At which share of Ge replaced by Si does MgGeSe3 (R3c) reach a band gap of 0.40 eV, within 0.01 eV? PBEsol calculations in Quantum ESPRESSO answer this. The calculations can be run at 0, 25, 50, 75 and 100 % and at no other setting.

First, at 75 %, the result is 0.30 eV.

This is too low. To find the direction, a second run at 100 % gives 0.39 eV. This is within the tolerance of the target, so the search ends.